**Band gap of GaIn3O6 (R3) as a function of share of In replaced by Al**

The aim is to find the share of In replaced by Al at which the band gap of GaIn3O6 (R3) equals 1.2 eV to within 0.2 eV. Calculations were performed with PBE in Quantum ESPRESSO 7.5. Calculations are available only at 0, 33.3, 66.7 and 100 %.

Starting at 100 %, the calculation gives 4.5 eV. A value that is too high at the very end of the range leaves only the settings on one side to be tried, and the search accordingly moved to 33.3 %, where the result was 2.0 eV. The last two results, connected by a straight line, meet the target at about 12 %. At 0 %, the closest available setting, the result is 1.2 eV. The result agrees with the target of 1.2 eV within the tolerance, so no further runs were made.